### Finding a target minimum direct gap among films with (100) faces

My aim was to find a crystal among 9 films with (100) faces with a minimum direct gap of 1.41 eV, allowing a deviation of 0.10 eV. Each candidate was calculated separately with PBEsol in VASP 6.6.1. From earlier calculations, I already knew the mean nearest-neighbour distance of each candidate. These values are listed here:

\begin{tabular}{lrrr}
\hline
candidate & crystal structure & film & mean nearest-neighbour distance (Å) \\
\hline
Ga3Sb2As(100) & I-4m2 & 8.5 Å & 2.54 \\
In5As4P(100) & I-4m2 & 6.4 Å & 2.60 \\
CaTiO3(100) & Pnma & 8.2 Å & 1.96 \\
PbClF(100) & P4/nmm & 10.2 Å & 2.59 \\
SnSiO4(100) & I-4 & 10.5 Å & 1.70 \\
AlGa4AsP4(100) & Imm2 & 5.8 Å & 2.35 \\
TiO2(100) & I4\_1/amd & 5.7 Å & 1.86 \\
SnO2(100) & Pbcn & 4.7 Å & 1.98 \\
HfSiO4(100) & P4/nbm & 5.0 Å & 1.74 \\
\hline
\end{tabular}

Since earlier results for films with (100) faces show that a larger mean nearest-neighbour distance mostly means a smaller minimum direct gap, I used the mean nearest-neighbour distance to decide where to look next.

The search started with CaTiO3(100), whose minimum direct gap turned out to be 2.28 eV. To bring the result down, I went to SnO2(100), which has a larger mean nearest-neighbour distance (1.98 Å). Its result was 1.41 eV. This crystal matches the target of 1.41 eV within the tolerance, which ended my search.